Al3In2As3P2 (R3m): finding the biaxial strain in the (11-20) plane that gives a wanted volume per atom

The aim here is to find the biaxial strain in the (11-20) plane at which Al3In2As3P2 (R3m) has a volume per atom of 23.41 Å³, to within 0.02 Å³. The runs were done with PBEsol in VASP. Bear in mind that we can only look at -1.5, -1, -0.5 and 0 %, since those are the settings for which runs can be done here.

A first calculation at −0.5 % yields 23.70 Å³. The value so far is too high. Since stretching a crystal usually gives it more volume, the next setting to try is −1 %, which gives 23.55 Å³. A straight-line estimate through the last two runs lands at about −1.47 %. Since −1.5 % is the nearest available setting, that was run next, giving 23.40 Å³. The search is finished: the result lies within the tolerance, reached in three runs.